Which of these 11 crystals that contain nitrogen reaches a Debye temperature of 220.14 K, within 30.00 K? Candidates are calculated singly with GFN1-xTB in tblite.

Below, volume per atom for each candidate, taken from earlier calculations.

```
candidate,volume per atom (Å³)
GaB3P2N2 (Cm),10.724
V3CN2 (C2/m),8.433
TiSi4GeN8 (I-4),10.662
B8P3N5 (Cm),8.104
B2PN (Pmn2_1),8.813
ZrSi5N8 (Pm),12.013
B4P3N (P6_3mc),10.297
HfTi5N6 (P2/m),9.277
In4AsN3 (P-43m),19.432
Si2PbN4 (Imma),10.628
Ti2VCN2 (C2/m),8.704
```

Earlier results for crystals that contain nitrogen show that a larger volume per atom mostly goes with a lower Debye temperature. This guides the choice. We start with V3CN2: 622.22 K. Since the value is too high, ZrSi5N8 follows, its volume per atom being larger at 12.013 Å³. It yields 574.27 K. The result is above the target, so we move to a larger volume per atom and take In4AsN3, at 19.432 Å³. Result: 200.28 K. This is the one looked for. It agrees with 220.14 K within the tolerance.